We want to find, among 15 crystals of three elements, a crystal with a band gap of 1.4 eV, allowing 0.1 eV either way. The band gap is calculated one candidate after another with PBEsol in FLEUR MaX-R8.1. Before these calculations, the structures were relaxed with r2SCAN, a different method. The mean atomic mass is already known for every candidate and is listed in the table below.

\begin{tabular}{lrr}
\hline
candidate & structure & mean atomic mass (u) \\
\hline
CaPb3F8 & Pm-3m & 68 \\
ScGa2N3 & Immm & 38 \\
InNi2Cu & P4/mmm & 74 \\
K3Cu3As2 & R-3m & 57 \\
Y3InN4 & R-3m & 55 \\
GeSnO4 & Pnc2 & 43 \\
NbGaO4 & P2/c & 38 \\
Al3As2P & I-4m2 & 44 \\
GaInAs2 & P-4m2 & 84 \\
V2CrFe & Heusler & 52 \\
SrSnO3 & I4/mcm & 51 \\
Hf3CN2 & P-3m1 & 96 \\
In2Ni3Ag & P6/mmm & 86 \\
Fe2CoGe & F-43m & 61 \\
CoPd3Si8 & Pmmm & 50 \\
\hline
\end{tabular}

Earlier results for crystals of three elements show that mean atomic mass and band gap mostly move in opposite directions, so that a higher mean atomic mass tends to go with a smaller value of band gap. We use this to guide the choice among the candidates.

For In2Ni3Ag, our first candidate, the result is 0.0 eV. Since the result is too low, we choose Fe2CoGe, whose mean atomic mass of 61 u is lower. The calculation gives 0.0 eV. That falls short, so we pick a candidate with a lower mean atomic mass, namely GeSnO4 (43 u), which yields 1.4 eV. With this result the search ends, since the crystal matches the target of 1.4 eV.